Calculations with optB86b-vdW, run in VASP, can tell us at which biaxial strain in the (0001) plane the volume per atom of Cd2HgSeS2 (P3m1) comes to 27.35 Å³, within a tolerance of 0.03 Å³. The calculations can only be carried out at a fixed set of settings, namely -0.8, 0, +0.8 and +1.6 %.

The search opens at 0 %, with a result of 26.90 Å³.

It is known that stretching a crystal usually gives it more volume. Because the result obtained so far is too low, the next run uses +0.8 %, and it yields 27.13 Å³.

A straight line through the last two runs reaches the target at about +1.57 %. The nearest available setting is +1.6 %, which gives 27.35 Å³.

The target of 27.35 Å³ has now been reached closely enough, and the search finishes after three runs.